Using VASP with evGW0@r2SCAN, I determine which of 14 crystals of two elements has a minimum direct gap of 8.08 eV, to within 0.20 eV, by calculating one candidate after another. All structures used here had first been relaxed with HSE06+D3. The mean atomic mass is already known for each candidate:

```
candidate  structure  mean atomic mass (u)
GaS         P6_3/mmc                  50.9
GeCl3            R-3                  44.7
InSe           P-6m2                  96.9
AsCl3            R-3                  45.3
Sb2Te3          R-3m                 125.3
MoS2        P6_3/mmc                  53.4
AsCl5           C2/m                  42.0
InSe             R3m                  96.9
HgCl2           Pnma                  90.5
HgI           I4/mmm                 163.7
AuCl3         P2_1/c                  75.8
SnS2          P6_3mc                  60.9
SiI3             R-3                 102.2
SO2             Aea2                  21.4
```

In earlier results for crystals of two elements, the ones with a higher mean atomic mass have mostly shown a smaller minimum direct gap. This guides which candidate I try next. The first candidate is InSe (R3m), which gives 1.43 eV. Too low. The next candidate has a lower mean atomic mass: AsCl5 (42.0 u). The result is 3.43 eV. With the result below the target, I go to a lower mean atomic mass and calculate SO2 (21.4 u). It gives 8.18 eV. The result is close enough to 8.08 eV, so this crystal is my answer.